We seek the share of Ni replaced by Ti for which the calculated mean nearest-neighbour distance of Al3NiPt (P3m1) equals 2.517 Å within 0.004 Å. All runs use SevenNet-l3i5 in SevenNet 0.13.0. For this question, the available settings are 0, 33.3, 66.7 and 100 % only.

We begin at 0 %, which yields 2.503 Å. Since the first run sat at the end of the available range and fell short of the target, the remaining candidates all lie on one side. 33.3 % is taken next and yields 2.520 Å. This meets the target of 2.517 Å within the tolerance. The search is complete. By interpolation, 2.517 Å itself corresponds to about 27.4 %.